**Selection of a crystal by minimum direct gap from crystals that contain aluminium**

Among 10 crystals that contain aluminium, one with a minimum direct gap of 2.6 eV, within 0.1 eV, was sought. Candidates were calculated one after another with WC in FLEUR MaX-R8.1. The calculations used structures relaxed beforehand with r2SCAN. The table below gives the known mean atomic mass of every candidate.

\begin{tabular}{lr}
\hline
candidate & mean atomic mass (u) \\
\hline
LaYAl2O6 (P-3m1) & 37.8 \\
AlIn5N6 (P31m) & 57.1 \\
BeAl2SiN4 (I-42m) & 18.4 \\
Al2Ga2SbP3 (Pm) & 51.0 \\
AlAuS2 (P6\_3/mmc) & 72.0 \\
AlIn3P4 (Cm) & 61.9 \\
Sr2TaAlO6 (P4/mmm) & 47.9 \\
Y2Al3N5 (Immm) & 32.9 \\
Al4SbAs3 (Amm2) & 56.8 \\
Al2GaP3 (P3m1) & 36.1 \\
\hline
\end{tabular}

The choice of candidates followed a trend seen in earlier results for crystals that contain aluminium: where the mean atomic mass was higher, the minimum direct gap was mostly smaller.

Candidate 1, LaYAl2O6, gave a minimum direct gap of 3.7 eV. The result lay above the target. The next candidate, Al2Ga2SbP3, had a higher mean atomic mass (51.0 u) and gave 0.5 eV. A straight line through the last two results put the target at a mean atomic mass of about 42.3 u. Of the remaining candidates, Sr2TaAlO6 came nearest (47.9 u) and gave 1.7 eV. Across three runs, the closest result was 1.7 eV, obtained for Sr2TaAlO6. The search rule and these results indicated that the wanted crystal should have a mean atomic mass between 37.8 u and 47.9 u. None of the untried candidates fell between these values, so the search ended without a match.